## Searching crystals of two elements for a target effective electron mass

The target is an effective electron mass of 0.885 mₑ, within 0.070 mₑ. There are 11 crystals of two elements to choose from. Candidates are calculated one by one, using mBJ in VASP. The geometries were not relaxed in this step. They had been relaxed with r2SCAN before.

The band gap of every candidate is known from earlier calculations. Here they are.

```
candidate           band gap (eV)
TiO2 (I4_1/amd)              3.17
TiO2 (Pbca)                  3.22
LiN3 (R-3m)                  4.59
Ta2O5 (Pmm2)                 3.43
Sn3N4 (P6_3/m)               1.31
CdS (P6_3mc)                 2.65
In2O3 (Ia-3)                 3.06
MgS (P6_3mc)                 5.06
HgS (wurtzite)               0.71
SiO2 (C2/c)                  8.51
GaAs (zinc blende)           1.54
```

For crystals of two elements, earlier results link two properties. When the band gap is larger, the effective electron mass is mostly larger. The search follows this trend. TiO2 (Pbca) is calculated first. The result is 1.892 mₑ. This lies above the target. A smaller band gap should help. HgS is taken next, with a band gap of 0.71 eV. The result is 0.092 mₑ. Draw a straight line through the last two results. It reaches the target near a band gap of 1.82 eV. The closest remaining candidate is GaAs, with 1.54 eV. Its result is 0.087 mₑ. Against the rule of thumb, GaAs moved the result away from the target. The band gap is not the only factor. The search continues. A larger band gap should raise the result, so TiO2 (I4_1/amd) (3.17 eV) is calculated next, giving 0.856 mₑ. TiO2 (I4_1/amd) gives 0.856 mₑ. This meets the target of 0.885 mₑ. The search took four runs.